# Target minimum direct gap of BaCaTi2O6 (P4/mmm): scan over biaxial strain in the (110) plane

We searched for the biaxial strain in the (110) plane that brought the minimum direct gap of BaCaTi2O6 (P4/mmm) to 1.808 eV, within 0.020 eV, using PBE calculations in VASP. Runs could be carried out only at 0, +1.5, +3 and +4.5 %.

The search began with a run at 0 % and a result of 2.020 eV. The first result, obtained at the end of the available range, was too high. Only one direction was left to search, and +1.5 % was tried next. It gave 1.960 eV. A straight line through the last two runs reached the target at about +5.3 %. The nearest available setting was +4.5 %, which gave 1.635 eV. The last two runs, joined by a straight line, pointed to about +2.9 %. The next run was therefore made at +3 %, the nearest available setting, and gave 1.801 eV. This met the requirement, and no further runs were made.